At which pressure does the mean nearest-neighbour distance of Sn (diamond) come to 2.814 Å, within 0.002 Å? This is determined by calculations with r2SCAN in VASP 6.6.1. No settings other than 0, 0.5, 1, 1.5 and 2 GPa can be run.

The first run, at 2 GPa, gives 2.804 Å.

The result so far is too low, and pressure usually brings the atoms closer together. On that basis the search continues with 1 GPa, which returns 2.823 Å.

By a linear estimate the target lies at about 1.47 GPa. The nearest setting, 1.5 GPa, is run next and gives 2.813 Å.

The search ends here, since the result is close enough to the target. Total: three runs.